We look for a crystal among 10 crystals that contain cobalt whose density of states near the Fermi level is 0.33 states/eV per atom, to within 0.04 states/eV per atom. Each candidate is calculated in turn with PBE, using GPAW with local orbitals. Each candidate's mean atomic mass, which is known beforehand, is given below.

```
candidate    structure  mean atomic mass (u)
Co3Ag       Cu3Au type                    71
HfCo2      cubic Laves                    99
CoGe         CsCl type                    66
CoRu2Sn        Heusler                    95
TiCo6W          P4/mmm                    73
TaCo4Mo          F-43m                    85
CoMoP2           P-3m1                    54
CoAg           WC type                    83
Co4GeP           P-6m2                    57
CoSi2         fluorite                    38
```

Since earlier results for crystals that contain cobalt show that a higher mean atomic mass mostly goes with a higher density of states near the Fermi level, the mean atomic mass serves as a guide in this search.

Starting with Co4GeP, we obtain a density of states near the Fermi level of 0.89 states/eV per atom.

This is too high, so a crystal with a lower mean atomic mass is next: CoSi2, whose mean atomic mass is 38 u. It gives 0.35 states/eV per atom.

The search is complete after two runs, with this crystal as the result.